We looked for a crystal with an effective electron mass of 0.048 mₑ, give or take 0.010 mₑ, among 15 crystals that contain aluminium. Candidates were calculated one by one with LDA in Quantum ESPRESSO. For the structures, we relied on a prior relaxation with PBE.

The table below lists the band gap of each candidate, as found in earlier calculations.

| candidate | structure | band gap (eV) |
|---|---|---|
| AlIn2AsP2 | P3m1 | 0.6 |
| Al2AsP | R3m | 1.3 |
| Al3In3SbAs3P2 | P31m | 0.4 |
| Al4AsP3 | Amm2 | 1.2 |
| AlCuAsBr | I2_12_12_1 | 0.9 |
| ScAl2InN4 | P3m1 | 1.6 |
| MgZnAl4O8 | F-43m | 4.2 |
| Al3GaP2N2 | Pm | 0.6 |
| GaAlN2 | Pmn2_1 | 2.8 |
| AlGaInN3 | P3m1 | 1.0 |
| Al4As3P | P3m1 | 1.5 |
| LiAlF4 | R-3m | 6.1 |
| AlInO3 | R3c | 2.2 |
| AlInO3 | R32 | 2.2 |
| AlGaIn2O6 | R3 | 1.8 |

In earlier results for crystals that contain aluminium, the ones with a larger band gap have mostly had a larger effective electron mass too. We use this to pick the next candidate.

First up is GaAlN2. Its effective electron mass comes out at 0.254 mₑ.

The result is above the target, so the next candidate should have a smaller band gap. Al3In3SbAs3P2, with 0.4 eV, comes out at 0.041 mₑ.

That fits, so the search stops with this crystal.